### Determination of the biaxial strain in the (0001) plane that gives GaIn4Sb2P3 (R3m) the required strain normal to the plane

At which biaxial strain in the (0001) plane does GaIn4Sb2P3 (R3m) attain a strain normal to the plane of −0.882 %, within a tolerance of 0.090 %? Calculations with PBEsol in VASP are used to answer this. The set of admissible settings is restricted to -1.5, -0.75, +0.75 and +1.5 %.

An initial calculation at −1.5 % yields 0.938 %.

At this stage the result is too high. It is known that a crystal that is stretched in a plane usually gets thinner across it. The search therefore moves to −0.75 %, where the calculated value is 0.455 %.

On a linear estimate from the last two runs, the target lies near +1.33 %. The closest setting available is +1.5 %, and the result there is −0.859 %.

This result is within the tolerance, and the search ends after three runs.

The following table records every run described above, in the order of execution.

| strain (%) | normal strain (%) |
|---|---|
| −1.5 | 0.938 |
| −0.75 | 0.455 |
| 1.5 | −0.859 |